## The biaxial strain in the (0001) plane required for a given minimum direct gap of MoSeS (R3m)

Calculations with GAM in VASP 6.6.1 are used to find the biaxial strain in the (0001) plane at which the minimum direct gap of MoSeS (R3m) comes to 1.481 eV, allowing a deviation of 0.010 eV. The crystal structures had previously been relaxed with r2SCAN+D3(BJ), and these calculations were made on the relaxed structures. It should be understood that results can be obtained solely at -1.5, -0.75, 0, +0.75 and +1.5 %.

The initial run is made at 0 %. It gives 1.559 eV.

Being too high, this value calls for a second run, since the direction of change cannot be inferred from one result. At -0.75 % the value is 1.636 eV.

A linear estimate from the last two results places the target near +0.76 %. The run is therefore made at +0.75 %, the closest setting available, and yields 1.487 eV.

The deviation from the target is within the tolerance, and the search ends here.

The runs described above are listed below in the order in which they were carried out.

| strain (%) | minimum direct gap (eV) |
|---|---|
| 0 | 1.559 |
| -0.75 | 1.636 |
| 0.75 | 1.487 |